## Choice of volume per atom for a target pressure in Cu (fcc)

I ask at which volume per atom the pressure of Cu (fcc) reaches 1.0 GPa, within 0.2 GPa, and answer it with PBE+D3(BJ) calculations in VASP. I can only run calculations at the following settings: 10.294, 10.972, 11.303, 11.375, 11.574, 11.651, 11.81 and 12.157 Å³.

A first calculation at 10.294 Å³ yields 20.5 GPa. With the value too high at this point, I use the fact that a smaller volume means a higher pressure. Accordingly I run 11.375 Å³ next, which gives 0.6 GPa. The results at 10.294 Å³ and 11.375 Å³ fall on either side of the target. A run at 11.303 Å³, in between, gives 1.1 GPa. This is within the tolerance, so I stop here. Interpolation between the runs puts exactly 1.0 GPa at about 11.3174 Å³.